This search covers 11 crystals of space group Cm, and the aim is a Young's modulus of 206 GPa within 10 GPa. Candidates are calculated one by one with PET-OMAD-S in UPET. Earlier calculations give the mean nearest-neighbour distance of each candidate, as listed below.

```
candidate      mean nearest-neighbour distance (Å)
ZrHf2TiN4                                    2.195
Ge7Pb3C2                                     2.296
Si3Ge11                                      2.413
AlGaSeS2                                     2.342
ZnHg3Te2SeS                                  2.564
GaB4As5                                      2.105
SiGe5C4                                      1.919
Al6Ga4InBSb12                                2.579
KNa3Ag8S6                                    2.591
Ta3W3C5                                      2.161
Si2Ge3SnC6                                   1.933
```

The choice draws on earlier results for crystals of space group Cm: those with a larger mean nearest-neighbour distance mostly show a lower Young's modulus.

1. First in line is ZnHg3Te2SeS, whose Young's modulus is 40 GPa.
2. Since the result is below the target, the next candidate has a smaller mean nearest-neighbour distance. The choice is Ge7Pb3C2 (2.296 Å), which gives 27 GPa.
3. The result for Ge7Pb3C2 moved away from the target, against the rule of thumb, so the mean nearest-neighbour distance is not all that counts. The search continues. With the result too low, Si2Ge3SnC6 is chosen for its smaller mean nearest-neighbour distance of 1.933 Å. It yields 317 GPa.
4. A straight line through the last two results puts the target at a mean nearest-neighbour distance of about 2.072 Å. Of those left, GaB4As5 comes nearest (2.105 Å), and it gives 204 GPa.

With this result, the crystal sought has been found.